The aim here is to find the pressure at which WMoS4 (P-6m2) has a lattice parameter c of 12.106 Å, give or take 0.010 Å. Each run uses PBE+D3(BJ) in VASP 6.6.1. Runs can be done only at 0, 0.5, 1 and 1.5 GPa, and at no other settings.

The first run, at 1.5 GPa, gives 11.889 Å.

The value so far is too low. Since pressure usually shortens the lattice parameters, the next run uses 1 GPa, which gives 11.951 Å.

By a linear estimate from the last two points, the target sits at about -0.25 GPa. The run at 0 GPa, the closest available, gives 12.101 Å.

That falls within tolerance, which finishes the search in three runs.